There are 11 films that contain titanium to choose from. The target is a density of states near the Fermi level of 0.838 states/eV per atom, with a tolerance of 0.020 states/eV per atom. The candidates are calculated one after another with PBE in VASP.

For each candidate, the mean nearest-neighbour distance is already known from earlier work. The table shows these values.

```
candidate,crystal structure,film,mean nearest-neighbour distance (Å)
TiAlCo2(110),P4/mmm,4.2 Å,2.42
TiMoGe2(010),P-6m2,9.1 Å,2.59
TiIrO4(100),I-4m2,3.9 Å,1.87
TiWO4(100),Imm2,6.0 Å,1.86
Ti5Al2Si8(010),–,"10 Å, Al at the surface",2.53
GdTiN2(001),–,"10 Å, Ti at the surface",2.06
TiVSi3Ge(100),C2,6.2 Å,2.50
TiNbAl6(010),C2/m,9.6 Å,2.71
TiVC2(10-10),R-3m,4.3 Å,1.96
HfTiSi2(010),P2_1/m,3.7 Å,2.54
Ti2Al3Co(010),–,"12 Å, Co at the surface",2.64
```

Among films that contain titanium, a larger mean nearest-neighbour distance mostly goes with a higher density of states near the Fermi level. This is known from earlier results. It helps us choose the next candidate. The search begins with TiIrO4(100). Its density of states near the Fermi level is 0.500 states/eV per atom. Since the value is too low, the search moves to a larger mean nearest-neighbour distance. The next candidate is TiAlCo2(110), with 2.42 Å. It gives 0.849 states/eV per atom. The result lies within the tolerance. This crystal is the answer, found after two runs.